We determine the biaxial strain in the (11-20) plane at which W3Mo (R-3m) has a Fermi velocity of 7.116 ×10⁵ m/s. The tolerance is 0.040 ×10⁵ m/s. Calculations use PBE as implemented in VASP 6.6.1. Calculations are available only at 0, +1.2, +2.4 and +3.6 %.

The initial setting is 0 %. It yields 7.542 ×10⁵ m/s.

The first run used a setting at one end of the range and gave a value that is too high. Only settings on one side remain. The next run therefore uses +2.4 %, which gives 7.238 ×10⁵ m/s.

A linear estimate places the target near +3.4 %. The closest available setting is +3.6 %. The run gives 7.033 ×10⁵ m/s.

Settings +2.4 % and +3.6 % are adjacent, and their results enclose the target of 7.116 ×10⁵ m/s. Neither is within the tolerance. The search therefore ends without a match. The nearest result is 7.033 ×10⁵ m/s, obtained with +3.6 %. Interpolation suggests about +3.1 %.